Lattice parameter b of CoW2B2 (Immm) as a function of pressure

The question here is at which pressure the lattice parameter b of CoW2B2 (Immm) reaches 4.504 Å, within 0.001 Å. We answer it with calculations using PBEsol in VASP 6.6.1. Results can be looked up for the settings 0, 2, 4 and 6 GPa, but not for any intermediate setting.

The first run, at 0 GPa, gives 4.528 Å. We know that pressure usually shortens the lattice parameters. With the value too high, the next run uses 2 GPa and gives 4.520 Å.

Drawing a straight line through the last two results, we expect the target at about 6.0 GPa. The run at 6 GPa, the nearest setting we can use, gives 4.504 Å. That is close enough to the target of 4.504 Å, and the search ends after three runs.